Band gap of AuBiCl4 (Cmmm) as a function of pressure

For AuBiCl4 (Cmmm), the question is which pressure gives a band gap of 1.135 eV within 0.010 eV. Each run is a PBE+D3(BJ) calculation in the unnamed plane-wave code. Calculations are available only at 0, 1.5, 3 and 6 GPa.

First run: 0 GPa, giving 0.846 eV. Because the first run, at the end of the range, gave too low a value, all remaining candidates lie on one side. The next is 3 GPa, with a result of 1.008 eV.

A linear estimate through the last two points gives about 5.4 GPa, so the next run is at 6 GPa. It yields 1.134 eV. With this run the target of 1.135 eV is reached within the tolerance, after three runs in all.

All runs described above are listed below in the order in which they were made.

```
pressure (GPa)  band gap (eV)
0                       0.846
3                       1.008
6                       1.134
```